Effect of biaxial strain in the (001) plane on the mean nearest-neighbour distance of TaNbAl2O8 (Cm)

The question is at which biaxial strain in the (001) plane the mean nearest-neighbour distance of TaNbAl2O8 (Cm) reaches 1.8328 Å, within 0.0007 Å. We answer it with PBE calculations in CP2K. For this question, the choice is limited to -3, -2, -1 and 0 %, since those are the only settings at which runs are possible.

Starting at 0 %, we obtain 1.8423 Å. At this point the result is too high. It is known that stretching a crystal usually moves its atoms apart. Following that, the next run uses -2 %, and the value there is 1.8328 Å. This falls inside the tolerance, so no further runs are needed. In total the search took two runs.